## Shear modulus among crystals that contain strontium

The aim is to identify, among 9 crystals that contain strontium, a crystal whose shear modulus is 17.3 GPa within 1.0 GPa. Calculations with PET-OMAD-S in UPET are performed on one candidate at a time. Earlier calculations provide the volume per atom of each candidate, as listed in the following table.

| candidate | structure | volume per atom (Å³) |
|---|---|---|
| K2Ba3Sr2Ca | R3m | 57.16 |
| SrTe | rock salt | 36.06 |
| SrHf2W2S6 | P4/mmm | 19.24 |
| Sr2IN | R-3m | 26.02 |
| BaSrCa2Sn2 | Pmn2_1 | 35.10 |
| Sr2ZrHfN4 | C2/m | 14.07 |
| SrHg | CsCl type | 29.98 |
| Sr2Hf2Pb2As | Cc | 27.52 |
| Sr6TeCN2 | P4/mmm | 25.06 |

For crystals that contain strontium, the shear modulus has been found in most cases to decrease as the volume per atom increases, which informs the selection of the next candidate. The initial candidate, Sr6TeCN2, gives a value of 36.4 GPa. The value lies above the target. The next candidate is therefore SrHg, with a larger volume per atom of 29.98 Å³, and its calculation yields 18.4 GPa. This result is too high, so a crystal with a larger volume per atom is taken next: BaSrCa2Sn2, whose volume per atom is 35.10 Å³. It gives 17.7 GPa. Accordingly, this is the crystal sought, and no further candidates need to be examined.